Selecting from crystals that contain silicon by minimum direct gap

The question here is which of the 9 crystals that contain silicon comes to a minimum direct gap of 2.5 eV, to within 0.3 eV. Calculations are done one candidate at a time, with DSH in VASP 6.6.1. Before these calculations, all geometries had been optimised using HSE06. The table below gives the known mean atomic mass for every candidate.

```
candidate     structure  mean atomic mass (u)
Ca2SiO4          I4/mmm                    25
SiC                P3m1                    20
TiSiO4            F-43m                    23
CdCu2SiSe2S2       Fmm2                    61
SnSiO4            F-43m                    35
SiO2           P6_3/mmc                    20
SiGeO4            F-43m                    27
SiSnPb2O8          Immm                    57
HfSiO4            F-43m                    45
```

Earlier results for crystals that contain silicon show that those with a higher mean atomic mass mostly have a smaller minimum direct gap, and this guided the choice of candidates.

The first candidate is SiC, with a minimum direct gap of 4.7 eV. Too high. Moving to a higher mean atomic mass, the search takes SiGeO4, at 27 u, which returns 9.9 eV. Contrary to the rule of thumb, SiGeO4 ended up further from the target. Evidently mean atomic mass is not all that counts. The search goes on. With the result too high, the next choice is CdCu2SiSe2S2, which has a higher mean atomic mass (61 u). The calculation gives 2.4 eV. That matches 2.5 eV closely enough, so the search stops after three runs.